# Setting the transverse strain of SrZrO3 (I4/mcm) through the strain along [001] under uniaxial stress

At which strain along [001] under uniaxial stress does the transverse strain of SrZrO3 (I4/mcm) reach 0.462 %, within 0.040 %? PBE calculations in Quantum ESPRESSO 7.5 answer this. Calculations are available only at the following settings: -1.6, -0.8, +0.8 and +1.6 %.

The search begins at +1.6 %, with a result of -0.431 %. The value so far is too low. Since a crystal that is stretched in one direction usually shrinks across it, the next run uses -0.8 %, which gives 0.225 %. A straight line through the last two runs reaches the target at about -1.67 %. The nearest available setting, -1.6 %, gives 0.464 %. The value falls inside the tolerance around the target, 0.462 %, and the search ends.